Which of 9 crystals of two elements has a density of 10.508 g/cm³, within 0.300 g/cm³? The density is calculated for one candidate at a time with rMS-RPBEl in VASP 6.6.1.

The table lists the known mean atomic mass of every candidate.

```
candidate,mean atomic mass (u)
PtGe2 (fluorite),113.4
HfS2 (Pca2_1),80.9
PbF2 (fluorite),81.7
TaC (rock salt),96.5
Sn3Bi (I-42d),141.3
TaCo3 (Cu3Au type),89.4
Al2Cu (I4/mcm),39.2
NiSe2 (Pnnm),72.2
Pt3W (I4/mmm),192.3
```

Candidates are selected according to a trend among crystals of two elements: earlier results show that a higher mean atomic mass mostly goes with a higher density.

PbF2 is taken first and gives 7.472 g/cm³. Too low, so the search turns to a higher mean atomic mass, choosing PtGe2 (113.4 u), which gives 10.436 g/cm³. This crystal is therefore the one sought, and the search ends.